The question is which of 14 crystals of four elements has a mean nearest-neighbour distance of 2.8181 Å, within 0.0300 Å. The mean nearest-neighbour distance is calculated for one candidate at a time with RPBE in SIESTA 5.4.2. For every candidate, the known mean atomic mass is given in the following table.

```
candidate,structure,mean atomic mass (u)
LaAlGaAu3,P2/m,138
KScHf2O6,Amm2,54
TiMoSi3Ge,C2,50
Mg2C2S3O3,C2,22
Si2GeSnO8,Pmmm,31
ZnNiPCl,I-4m2,48
HfSi2SnO8,Pmmm,40
ScAlCu2O4,P-3m1,33
LiCo2CuO4,C2/m,32
Al3SbAsP,P3m1,51
Ba2ZrSnO6,Fm-3m,58
Ca2InAuO4,P4/mmm,57
ZrHfSiGe,Pm,93
Ba2YNbO6,Fm-3m,55
```

Earlier results for crystals of four elements show that those with a higher mean atomic mass mostly have a larger mean nearest-neighbour distance, and this guides the choice.

1. A first calculation, for ZrHfSiGe, yields a mean nearest-neighbour distance of 2.6741 Å.
2. This is too low, so a crystal with a higher mean atomic mass is next: LaAlGaAu3, with 138 u. It gives 2.8309 Å.

Its value matches the target of 2.8181 Å within the tolerance, so the search ends here.